Aim of this experiment: find the strain along [110] under uniaxial stress that brings the volume per atom of Cr3Fe3Ni2C2 (P-4m2) to 10.69 Å³ (tolerance 0.01 Å³). Method: PET-OMat-S, as implemented in UPET. The runs can only be carried out at the following settings: -1.6, -0.8, 0, +0.8 and +1.6 %.

Run 1 is made at 0 %. Result: 10.60 Å³. Known from physics: stretching a crystal usually gives it more volume. With the current value too low, the search moves to +0.8 % and obtains 10.65 Å³. A straight line through the last two runs reaches the target at about +1.44 %. The nearest available setting is +1.6 %, which gives 10.69 Å³. Since this value is within the tolerance, we stop here, after three runs.